We vary the pressure for ReMoN2O2 (Pc). The goal is a lattice parameter a of 4.9794 Å, within 0.0020 Å. The calculations use PBE in SIESTA. The calculations can be done only at 0, 2, 4 and 6 GPa.

The first setting tried is 0 GPa. It yields 5.0092 Å. So far the result is too high. Since pressure usually shortens the lattice parameters, we move to 2 GPa. The result is 4.9938 Å. Draw a straight line through the last two results. It meets the target near 3.9 GPa. The closest setting we can use is 4 GPa, which gives 4.9787 Å. The tolerance is met. The search took three runs in total.